At which pressure does the Fermi velocity of NiSi2 (fluorite) reach 6.731 ×10⁵ m/s, within 0.008 ×10⁵ m/s? We answer this with calculations using PBE in GPAW. Only the following settings can be used in a run: 0, 1.5, 3 and 4.5 GPa.

The first run, at 0 GPa, gives 6.833 ×10⁵ m/s. The result of the first run, made at the edge of the range of settings, was above the target. This leaves settings on one side only. Of these, 1.5 GPa is run next, with the result 6.785 ×10⁵ m/s. The linear estimate from the last two runs is about 3.2 GPa. At 3 GPa, the nearest available setting, the result is 6.731 ×10⁵ m/s. No further runs are needed, because this value is within the tolerance. In total, the search took three runs.